Identifying a crystal with a target effective electron mass among crystals that contain antimony

Which of 9 crystals that contain antimony has an effective electron mass of 0.118 mₑ, within 0.009 mₑ? We calculated the effective electron mass with PBEsol+D3(BJ) in GPAW 26.7.0, one candidate at a time. The minimum direct gap of each candidate, known from earlier calculations, is listed in the following table.

| candidate | minimum direct gap (eV) |
|---|---|
| AlGa2Sb3 (P3m1) | 0.5 |
| Al3Sb2As (P3m1) | 0.5 |
| Al2SbAs (R3m) | 0.6 |
| Al4SbAsP2 (Amm2) | 0.5 |
| Al3SbAsP (P3m1) | 0.8 |
| CaMg2Sb2 (P-3m1) | 1.4 |
| B3SbAsP (P3m1) | 1.6 |
| NaSbF6 (R-3) | 5.3 |
| Cs2AgSbCl6 (Fm-3m) | 2.2 |

Among crystals that contain antimony, a larger minimum direct gap has mostly been found together with a larger effective electron mass in earlier results, and the selection of candidates was guided accordingly.

The first candidate, Cs2AgSbCl6, gives an effective electron mass of 0.350 mₑ.

To lower the result, we selected a crystal with a smaller minimum direct gap: Al3SbAsP, at 0.8 eV. Its calculation yields 0.320 mₑ.

Since the result is too high, AlGa2Sb3, whose minimum direct gap is smaller at 0.5 eV, was calculated next, giving 0.036 mₑ.

Linear estimation from the two most recent results points to a minimum direct gap of about 0.6 eV. Among the remaining crystals, Al2SbAs, with 0.6 eV, is closest and gave 0.113 mₑ.

As this value matches the target within the tolerance, the search ends with this crystal, after four runs in total.